Goal: a bulk modulus of 124.10 GPa, with a tolerance of 4.00 GPa. Candidates: 10 crystals of space group P1. Method: PET-OMat-S+D3(BJ) in UPET, one crystal per run. Earlier calculations give the volume per atom of each candidate:

| candidate | volume per atom (Å³) |
|---|---|
| Rb2Au2I3Cl3 | 34.755 |
| TaNbSb2 | 20.783 |
| Ga2TeSe2 | 26.692 |
| TaV3O10 | 10.880 |
| Bi3Sb3Te3Se4S2 | 28.464 |
| Ga4Te5Se | 29.923 |
| Mg3ZnTeSe3 | 26.633 |
| Ta3VO10 | 11.671 |
| ZnCd4HgSe5S | 27.151 |
| Mg2Cd2HgTe2Se3 | 30.134 |

Earlier results for crystals of space group P1 show that a larger volume per atom mostly goes with a lower bulk modulus. This guides the choice.

The first candidate is Bi3Sb3Te3Se4S2. Its bulk modulus comes out as 34.28 GPa. To bring the value up, the next candidate has a smaller volume per atom: Ta3VO10 (11.671 Å³). It returns 125.45 GPa. The search ends here, after two runs. This crystal is the one sought.